Finding the biaxial strain in the (11-20) plane at which SiGe (R-3m) reaches a target density

At which biaxial strain in the (11-20) plane does the density of SiGe (R-3m) come to 3.959 g/cm³, within 0.004 g/cm³? This was determined from PBEsol calculations in GPAW 26.7.0. Within this study, runs can be made at -1.5, -1, -0.5 and 0 % and at no other setting.

Starting from -0.5 %, we obtain 3.927 g/cm³. At this stage the result was too low. It is known that stretching a crystal usually lowers its density, so -1.5 % was chosen next, giving 3.986 g/cm³. From a straight line through the two most recent points, the target lies at roughly -1.04 %. At -1 %, the closest setting available, we obtain 3.957 g/cm³. No further settings were tried, as this value falls within the tolerance. The search thus required three runs.